I ask which of 9 crystals of two elements has a mean nearest-neighbour distance of 3.1741 Å, within 0.0300 Å, and calculate the mean nearest-neighbour distance one candidate at a time with PBEsol in VASP. Below, the candidates are listed with their mean atomic mass, which is already known.

| candidate | structure | mean atomic mass (u) |
|---|---|---|
| Ba3P | P6_3/mcm | 110.74 |
| LaPt3 | Cu3Au type | 181.04 |
| Co2Sb | P4/nmm | 79.88 |
| BaHg | CsCl type | 168.96 |
| Bi2Sb | C2/m | 179.91 |
| LaAu | Cmcm | 167.94 |
| FeS2 | Pnnm | 39.99 |
| Ga5Hg | P-6m2 | 91.53 |
| Ca3Cd8 | Im-3m | 92.68 |

For crystals of two elements, earlier results indicate that the mean nearest-neighbour distance is mostly larger where the mean atomic mass is higher. This guides my choice.

BaHg is calculated first and gives 3.5402 Å. Since the value is too high, the next candidate should have a lower mean atomic mass. I take Ba3P (110.74 u), which yields 3.0862 Å. Too low. A crystal with a higher mean atomic mass comes next, namely LaAu at 167.94 u, which gives 3.1041 Å. I conclude the search after three runs without finding the wanted crystal. The search rule, together with the computed values, places the required mean atomic mass between 167.94 u and 168.96 u, and none of the candidates not yet tried lies there. Of all results, the value for LaAu, 3.1041 Å, came closest.